The search is for a crystal among 10 crystals of space group R-3m whose band gap is 3.464 eV within 0.200 eV. Calculations with HSE06 in VASP are done for one candidate at a time. Geometries were taken from a previous relaxation with PBEsol.

Already known for each candidate is the mean atomic mass, as listed here:

| candidate | mean atomic mass (u) |
|---|---|
| K4BrCl3 | 43 |
| NaInO2 | 42 |
| BaCaF4 | 42 |
| BaCdF4 | 54 |
| CsMnCl3 | 59 |
| SrEu2P2O8 | 45 |
| K4CdAs2 | 60 |
| Cu3AgO2 | 55 |
| NaInS2 | 50 |
| NaInSe2 | 74 |

Earlier results for crystals of space group R-3m indicate that those with a higher mean atomic mass mostly have a smaller band gap, and the choice was guided by this. The first candidate is Cu3AgO2, for which a band gap of 1.921 eV is obtained. This is too low, so a crystal with a lower mean atomic mass is taken next: SrEu2P2O8, with a mean atomic mass of 45 u. It gives 3.389 eV. This is therefore the crystal that was being looked for, with the target of 3.464 eV met within tolerance.